The question was which of 12 sheets that contain tin had a work function of 5.448 eV, within 0.050 eV. We calculated the work function one candidate at a time, with PBE in VASP 6.6.1. The table below gave the mean nearest-neighbour distance for every candidate, taken from earlier calculations.

```
candidate      mean nearest-neighbour distance (Å)
MoSnSe4                                     2.5940
HfSnSe3S                                    2.6529
GeSnTe4                                     2.8777
Ta2NbSnTe4Se4                               2.7017
HfSnSeS3                                    2.5818
MoSnSe2S2                                   2.5004
Ti2WSn2Se10                                 2.5786
HfSnTe2SeS                                  2.7114
SnTe5                                       2.9547
Hf2Sn2Te4SeS3                               2.6768
NbSn3S8                                     2.5404
Sn4Te4Se3S                                  2.7949
```

Earlier results for sheets that contain tin showed that those with a larger mean nearest-neighbour distance mostly had a smaller work function. We used that to guide the choice.

1. Our first calculation was for Ta2NbSnTe4Se4 and gave a work function of 4.847 eV.
2. To bring the value up, the next pick had a smaller mean nearest-neighbour distance. It was MoSnSe2S2, whose mean nearest-neighbour distance was 2.5004 Å, and the result was 5.759 eV.
3. A straight line through the last two results put the target at a mean nearest-neighbour distance of about 2.5690 Å. Of the crystals left, Ti2WSn2Se10 came nearest, with 2.5786 Å, and it gave 5.414 eV.

That matched the target of 5.448 eV, and the search ended after three runs.